Screening of crystals of space group Pnma by minimum direct gap

To find which of 10 crystals of space group Pnma has a minimum direct gap of 6.14 eV within 0.20 eV, calculations with HSE06 in VASP were carried out candidate by candidate. The geometries were taken from an earlier relaxation with PBE. The following table gives the known mean atomic mass of every candidate.

| candidate | mean atomic mass (u) |
|---|---|
| BiF3 | 66.49 |
| CsAlH4 | 27.32 |
| BeAl2O4 | 18.14 |
| GeF2 | 36.88 |
| CuSbSe2 | 85.81 |
| VCdAgO4 | 47.89 |
| SrZrO3 | 45.37 |
| CsAlBr4 | 79.92 |
| KCdCl3 | 51.57 |
| BiSbSe3 | 113.53 |

In the search, use was made of the tendency, seen in earlier results for crystals of space group Pnma, of a higher mean atomic mass to go mostly with a smaller minimum direct gap. The first candidate is CuSbSe2, whose minimum direct gap was calculated as 1.31 eV. As the value fell short of the target, BeAl2O4, whose mean atomic mass is lower at 18.14 u, was calculated next and gave 7.96 eV. A straight line through the last two results places the target at a mean atomic mass of about 36.66 u. Of the remaining candidates, GeF2 comes nearest (36.88 u), and it gave 5.38 eV. By a linear estimate from the two latest results, the target corresponds to a mean atomic mass of about 31.36 u. The closest remaining candidate, CsAlH4 at 27.32 u, yielded 6.22 eV. Since the result corresponds to the target of 6.14 eV, this crystal was taken as the one sought.